### Finding the biaxial strain in the (0001) plane that sets the minimum direct gap of Y2O3 (P-3m1)

For Y2O3 (P-3m1), we search for the biaxial strain in the (0001) plane that gives a minimum direct gap of 7.616 eV within 0.004 eV. The runs use GLLB-SC in GPAW. The structures come from an earlier relaxation with r2SCAN. Calculations are available only at 0, +0.8, +1.6 and +2.4 %.

The search begins at 0 %, with a result of 7.697 eV. The search began at an end of the available settings. That result exceeds the target. The next candidate is +1.6 %, on the only side left. It yields 7.638 eV. Drawing a straight line through the last two results points to about +2.20 %. At the nearest setting, +2.4 %, the result is 7.616 eV. The result lies within the tolerance. The search ends after three runs.